At which biaxial strain in the (100) plane does the band gap of WO2F2 (Pmc2_1) reach 3.714 eV, within 0.040 eV? Calculations with HSE06@PBE in GPAW 26.7.0 answer this. All structures come from an earlier relaxation with rev-vdW-DF2. Calculations can be done for -2, -1, 0, +1 and +2 % and for no other setting.

The search begins with a run at −1 %, which gives 3.510 eV. The value is too low. With one point the direction is unclear. At +1 %, the second run gives 3.886 eV. By a linear estimate, the target lies at about +0.1 %. The next run is at 0 %, the nearest available setting. It yields 3.699 eV. The result lies within the tolerance. No further runs are needed.

All runs described above are listed here in order.

\begin{tabular}{lr}
\hline
strain (\%) & band gap (eV) \\
\hline
-1 & 3.510 \\
1 & 3.886 \\
0 & 3.699 \\
\hline
\end{tabular}